Which biaxial strain in the (0001) plane brings the band gap of WMoSe2S2 (P-6m2) to a set value

At which biaxial strain in the (0001) plane does WMoSe2S2 (P-6m2) have a band gap of 0.472 eV, within 0.020 eV? To find out, we run rev-vdW-DF2 calculations in CP2K 2026.2 at several settings. Calculations are available only at -1, -0.5, 0, +0.5 and +1 %, so the answer has to be chosen from among these settings.

We begin at −0.5 % and obtain 0.621 eV.

The value is above the target, but one run alone does not show the direction, so we try −1 % next and obtain 0.683 eV.

The linear estimate from the last two runs is about +0.70 %, so the next run is at the nearest available setting, +0.5 %. It gives 0.464 eV.

With this result inside the tolerance, the search is finished.